Calculations in VASP 6.6.1 with LDA give the formation energy of one candidate at a time. The search covers 9 crystals that contain germanium. The target is -2.499 eV/atom, within 0.100 eV/atom. The volume per atom of every candidate is known from earlier calculations. Here they are.

| candidate | structure | volume per atom (Å³) |
|---|---|---|
| SrGeO3 | cubic perovskite | 10.89 |
| HfPtGe | half-Heusler | 18.60 |
| Co2NiGe2 | P3m1 | 12.16 |
| Mg2ZrGeO6 | R3 | 10.25 |
| Ge5Te2S3 | I4/mmm | 21.50 |
| GePbO4 | Cmmm | 11.43 |
| SiGe3 | R3m | 21.82 |
| ZrSi2Ge2C | Imm2 | 18.78 |
| Mn2Co4GeSb | R-3m | 11.78 |

Earlier results for crystals that contain germanium show a trend. Those with a larger volume per atom mostly have a higher formation energy. This guides the choice. We start with Co2NiGe2. The result is -0.269 eV/atom. The value is above the target. Next is Mg2ZrGeO6, with a smaller volume per atom of 10.25 Å³. It gives -3.001 eV/atom. A straight line through the last two results puts the target at a volume per atom of about 10.60 Å³. Of those left, SrGeO3 comes nearest, at 10.89 Å³. It gives -2.649 eV/atom. The value is below the target. Next is GePbO4, with a larger volume per atom of 11.43 Å³. It gives -1.547 eV/atom. After four runs, no match has turned up. The guiding rule, together with these results, places the wanted volume per atom between 10.89 Å³ and 11.43 Å³. No candidate left to try lies inside that window. Of all the crystals computed, SrGeO3 came nearest, with -2.649 eV/atom.